Which of 13 sheets that contain sulfur has an electron affinity of 4.21 eV, to within 0.06 eV, is determined by calculating one candidate after another with rev-vdW-DF2 in Quantum ESPRESSO 7.5. For each candidate, the mean nearest-neighbour distance has been obtained in earlier calculations. These values are collected in the table below.

| candidate | form | mean nearest-neighbour distance (Å) |
|---|---|---|
| PtSnSe2S2 | 3 layers | 2.480 |
| ZrHfS4 | single layer | 2.551 |
| Ge2Sb2S5 | 2 layers | 2.689 |
| MoS2 | 3 layers | 2.409 |
| ZrHf4S10 | single layer | 2.546 |
| PdPtS4 | single layer | 2.394 |
| WS2 | turned 180°, S over W | 2.417 |
| PtSnS4 | 2 layers | 2.436 |
| TiS2 | 2 layers | 2.441 |
| GePbS3 | single layer | 2.330 |
| ZrHf2Se5S | single layer | 2.632 |
| Bi2S3 | 2 layers | 2.790 |
| GaS | 4 layers | 2.349 |

Earlier results for sheets that contain sulfur show that those with a larger mean nearest-neighbour distance mostly have a larger electron affinity. This was used to guide the choice of candidates.

The search is started with PtSnSe2S2, which gives 5.01 eV. A crystal with a smaller mean nearest-neighbour distance is required because the result lies above the target. GePbS3, with a mean nearest-neighbour distance of 2.330 Å, is calculated next and gives 3.89 eV. A straight line through the last two results places the target at a mean nearest-neighbour distance of about 2.373 Å. Of the remaining candidates, PdPtS4 (2.394 Å) comes closest and gives 5.40 eV. A linear estimate from the two most recent results points to a mean nearest-neighbour distance of about 2.344 Å. The nearest remaining candidate is GaS, with 2.349 Å, for which 4.21 eV is obtained. This crystal is thus the one sought, and no further candidates were calculated. In total, four runs were made.